Among 15 crystals of two elements, one with a maximum atomic spin moment of 3.077 μB is sought, within 0.090 μB. The candidates are calculated one by one with r2SCAN in VASP. The input structures had been relaxed with PBEsol. Each candidate has a known density of states near the Fermi level from previous calculations. The table shows these values.

```
candidate            DOS within 0.2 eV of the Fermi level (states/eV per atom)
MnSi (zinc blende)                                                         0.5
AlNi7 (I4/mmm)                                                             1.0
GaFe3 (P6_3/mmc)                                                           0.5
FeCo (Amm2)                                                                0.5
Co3Ni (Cu3Au type)                                                         0.8
VPt3 (I4/mmm)                                                              0.7
GdNi2 (cubic Laves)                                                        0.4
Ce3In (Cu3Au type)                                                         1.7
Co3Ni (P-6m2)                                                              0.7
CoAg3 (Cmmm)                                                               0.5
CoPd (C2/m)                                                                0.9
CoNi2 (CdI2 type)                                                          1.0
FeRh (CsCl type)                                                           0.8
CoRu (CsCl type)                                                           1.3
Fe4N (Pm-3m)                                                               0.6
```

Candidates are chosen with one trend in mind. In earlier results for crystals of two elements, those with a higher density of states near the Fermi level mostly show a smaller maximum atomic spin moment.

Candidate one is CoNi2. Its calculated maximum atomic spin moment is 1.890 μB.

The result is below the target. The next candidate should have a lower density of states near the Fermi level. That is VPt3, at 0.7 states/eV per atom, which gives 1.230 μB.

This goes against the rule of thumb. VPt3 moved the result away from the target. Factors other than the density of states near the Fermi level play a part. Since that is too low, we choose GdNi2, with a lower density of states near the Fermi level of 0.4 states/eV per atom, and obtain 6.823 μB.

The last two results, joined by a straight line, suggest a density of states near the Fermi level of about 0.6 states/eV per atom. Fe4N is nearest among those left, at 0.6 states/eV per atom. It gives 3.019 μB.

This crystal meets the target. No further candidates were checked.